A prescribed density for Si7GeC6 (R3m) and the pressure required to reach it

It is asked at which pressure the density of Si7GeC6 (R3m) reaches 3.39 g/cm³, within 0.01 g/cm³. The question is answered by calculations with rev-vdW-DF2 in VASP. The settings open to calculation are restricted to 0, 1, 2 and 4 GPa.

The first run, at 0 GPa, gives 3.34 g/cm³. The value obtained so far is too low. Since pressure raises the density, the next run is made at 1 GPa, which gives 3.40 g/cm³. The deviation from the target of 3.39 g/cm³ is within the tolerance, so the search stops here, after two runs in all.